Take 12 crystals that contain oxygen. We look for a density of 3.5 g/cm³, with a tolerance of 0.2 g/cm³. We calculate one crystal after another with vdW-DF2 in SIESTA 5.4.2. One thing is known in advance: the mean atomic mass. This table gives it for each candidate.

| candidate | structure | mean atomic mass (u) |
|---|---|---|
| Ba2TaBiO6 | R-3 | 76 |
| VAsO5 | P-1 | 29 |
| NiO2 | P6_3/mmc | 30 |
| Ta3RhO8 | P2/m | 64 |
| CaZrO3 | Cm | 36 |
| Ta2O5 | I4/mmm | 63 |
| KTaO3 | cubic perovskite | 54 |
| BaSrHfTiO6 | Pmm2 | 55 |
| LiTaO3 | R-3c | 47 |
| La2LuScO6 | P3m1 | 59 |
| Ta2O5 | Pbam | 63 |
| Sr2ZrHfO6 | Pmna | 54 |

For crystals that contain oxygen, a higher mean atomic mass mostly goes with a higher density. That is what earlier results show. So it guides which candidate we pick. We start with LiTaO3. The result is 6.9 g/cm³. Above target. We go to VAsO5, with its lower mean atomic mass of 29 u, and get 3.1 g/cm³. Use the last two results for a linear estimate. It gives a mean atomic mass near 31 u. The best match left is NiO2, at 30 u, which gives 4.4 g/cm³. Start with the rule that guided the search. Combined with our results, it says the mean atomic mass should lie between 29 u and 30 u. Then compare that with the candidates still untried. There is no overlap. The nearest we came was 3.1 g/cm³, for VAsO5. So we stop here without finding the crystal we wanted.